# Finding the pressure that gives HgCdTe2 (P-4m2) a chosen maximum zone-centre phonon frequency without LO shift

The question here is which pressure brings the maximum zone-centre phonon frequency without LO shift of HgCdTe2 (P-4m2) to 156.65 cm⁻¹, with a tolerance of 1.00 cm⁻¹. The runs were done with PBEsol in SIESTA. Keep in mind that runs can be done only at 0, 1, 2, 3 and 4 GPa.

At 3 GPa, the first result is 172.32 cm⁻¹. The value is above the target. Since one run gives no direction, we try 4 GPa next, which gives 182.52 cm⁻¹. From the last two runs, a linear estimate places the target at about 1.5 GPa. At 1 GPa, the nearest available setting, we obtain 163.50 cm⁻¹. A straight line through the two latest results hits the target at about -0.1 GPa. The closest setting is 0 GPa, with a result of 157.33 cm⁻¹. The result lies within the tolerance, and the search is done after four runs.